Finding a crystal among crystals that contain nickel that has the wanted volume per atom

We looked for a crystal with a volume per atom of 9.4 Å³, give or take 0.2 Å³, among 12 crystals that contain nickel. Candidates were calculated one by one with PBEsol in Quantum ESPRESSO.

Here is the mean atomic mass of every candidate, known beforehand:

```
candidate	structure	mean atomic mass (u)
Al2NiAg	Heusler	55.1
NiCu4Ag2	I4mm	75.5
CoNiO2	R-3m	37.4
TaAlNiAg	F-43m	93.6
In4NiCu7	P-3m1	80.2
Ni2AgAu	P2/m	105.6
NiSb	rock salt	90.2
Ti2NiMo	Heusler	62.6
In4Ni7Au	P-6m2	88.9
Ti3Co2NiSi2Ge	Pm	49.9
Ni2Ge	P-62m	63.3
Ni4CuAgTe8	F-43m	101.9
```

Since earlier results for crystals that contain nickel show a higher mean atomic mass mostly going with a larger volume per atom, the search follows that pattern when choosing candidates.

We start with In4Ni7Au, which gives 14.2 Å³. Too high. We move to a lower mean atomic mass and try Al2NiAg (55.1 u), which gives 13.7 Å³. Since that is too high, we pick CoNiO2, whose mean atomic mass is lower at 37.4 u. Its result is 9.3 Å³. That fits, so the search stops with this crystal.